# Reaching a set band gap in MgO (rock salt) by changing the thickness of a film with (001) faces

For MgO (rock salt), which thickness of a film with (001) faces brings the band gap to 3.66 eV, within 0.02 eV? We calculate it with LDA (VWN), using FLEUR. Structure relaxation was done first, with PBE, and the values here build on those structures. Any run has to use one of 4.3, 8.5, 12.8 and 17 Å. Settings in between are not available.

We start at 17 Å and get 3.69 eV. The first run used an end of the available range and gave a value above the target. Only settings on one side remain, so 12.8 Å is run next. It gives 3.65 eV. 12.8 Å gives 3.65 eV, which is within range of 3.66 eV. We are done after two runs.